The question is this. At what strain along [0001] under uniaxial stress does the density of PbTiO3 (R3m) reach 7.61 g/cm³, within 0.01 g/cm³? We answer it with MACE-MPA-0 calculations in MACE 0.3.16. We can only run the calculations at -2, -1, 0, +1 and +2 %.

A first calculation at 0 % gives 7.73 g/cm³.

The result so far is too high. Physics gives a guide here: stretching a crystal usually lowers its density. Following it, we choose +2 % and obtain 7.61 g/cm³.

This meets the target of 7.61 g/cm³. We stop here.